### Finding a crystal with a set longitudinal speed of sound among crystals that contain tellurium

Which of 17 crystals that contain tellurium reaches a longitudinal speed of sound of 3.611 km/s? A deviation of up to 0.060 km/s is accepted. The candidates are calculated one after the other, using PET-OMAD-S in UPET. Known mean atomic masses of the candidates:

```
candidate           mean atomic mass (u)
CdPb2Te3 (P-3m1)                     152
GePb4TeSe4 (R3m)                     134
Cd4TeSeS2 (Pm)                        90
Cd2Cu4Sn2Te7S (Cm)                   103
CdSnTeSe (R3m)                       109
Be3Cd5Te8 (Cm)                       101
TaNbTe8 (P422)                       129
MgCdTe2 (Cm)                          98
GePbTeSe (R3m)                       122
In2HgTe4 (I-42m)                     134
B2Te5 (I4/m)                          94
Hg5Te4S (Imm2)                       155
La3TeS2 (I4/mmm)                     101
Pb2TeSe (P4/mmm)                     155
Zn4TeSe2S (P3m1)                      72
Ge8TeSe7 (C2/m)                       79
ZnHgTeS (R3m)                        106
```

The choice of candidates relies on earlier results for crystals that contain tellurium. There, the longitudinal speed of sound mostly falls as the mean atomic mass rises. Those with a higher mean atomic mass mostly have a lower longitudinal speed of sound.

Pb2TeSe is calculated first. It gives 2.951 km/s. Since the value is too low, GePbTeSe follows. Its mean atomic mass of 122 u is lower. The calculation gives 3.092 km/s. Too low. The next pick is B2Te5, whose mean atomic mass is lower, at 94 u. It gives 3.292 km/s. The value lies below the target. So the next candidate should have a lower mean atomic mass. Ge8TeSe7 is chosen, at 79 u. Its result is 4.177 km/s. The last two results define a straight line. It reaches the target near a mean atomic mass of 89 u. Cd4TeSeS2 is the nearest candidate left, at 90 u. It gives 3.642 km/s. The tolerance is met. This crystal is the result of the search.